### Screening crystals that contain phosphorus by bulk modulus

Which of 11 crystals that contain phosphorus has a bulk modulus of 115 GPa, within 3 GPa? Each candidate is calculated in turn. The calculations use PET-OMAD-S in UPET 0.3.1.

Earlier calculations supply the formation energy. The table gives it for every candidate.

```
candidate       structure  formation energy (eV/atom)
Al2Ga4AsP2N3           C2                      −0.482
Zn4SiSn3P8             C2                      −0.206
AlGa3Bi3P              Cm                       0.000
GaIn3P4             P-43m                      −0.239
CaZrPN                R3m                      −1.377
Al3Sb2P              P3m1                      −0.202
AlGaAsP                Pm                      −0.421
In3BP4                R3m                       0.054
Al6Ga4In2As3P9         P1                      −0.411
In3SbAsP               Cm                      −0.141
Ga4SbAsP2              Cm                      −0.268
```

Earlier results cover crystals that contain phosphorus. In them, a lower bulk modulus usually accompanies a higher formation energy. That trend guides which candidate comes next.

First candidate: Ga4SbAsP2. The calculation gives 66 GPa. The result is below the target. So a crystal with a lower formation energy comes next: CaZrPN, at −1.377 eV/atom. It yields 117 GPa. This crystal is the one sought. The search ends.